Which of 15 crystals of three elements has a minimum direct gap of 4.21 eV, within 0.10 eV? We calculate the minimum direct gap for one candidate at a time. Each run uses r2SCAN in VASP.

For each candidate, the formation energy is already known from previous calculations. The table collects them.

```
candidate          formation energy (eV/atom)
Li3SbO4 (P-43n)                         -1.89
LaBiO3 (P-3m1)                          -2.49
HfSiO4 (Cmmm)                           -3.22
Li6ZnS4 (P6_3mc)                        -1.38
Li2CrO4 (Cmcm)                          -2.09
Mg4Se3S (P-6m2)                         -1.47
Zr2HfO6 (I4/mmm)                        -3.78
Os2Sb2O7 (Fd-3m)                        -1.09
Mg3AsP (Pmm2)                           -0.73
MgCrO4 (I4_1/amd)                       -2.15
Ti2SnO6 (C222)                          -2.61
HgPbS2 (P3m1)                           -0.30
ZrNiO3 (R3c)                            -2.69
HfGeO4 (P321)                           -2.61
MgSnS3 (Cm)                             -0.83
```

We know something about crystals of three elements from earlier results. When their formation energy rises, their minimum direct gap mostly falls. So a candidate with a higher formation energy likely has a smaller minimum direct gap. The first calculation is for MgCrO4. It gives 2.09 eV. Too low. We move to a lower formation energy and choose Zr2HfO6 (-3.78 eV/atom). The result is 4.16 eV. The tolerance is met. We have found the crystal we were looking for.